At which pressure does the Fermi velocity of AlRu (CsCl type) come to 5.75 ×10⁵ m/s, within 0.01 ×10⁵ m/s? Calculations with r2SCAN, performed in GPAW, are used to answer this. Calculations are available only at the following settings: 0, 2, 4 and 6 GPa.

At 0 GPa, the initial run gives 5.70 ×10⁵ m/s. With the first run at the limit of the range giving too low a value, the remaining settings all lie on one side of it. Of these, 2 GPa is taken next. The result is 5.75 ×10⁵ m/s. This meets the tolerance, and the search is complete after two runs.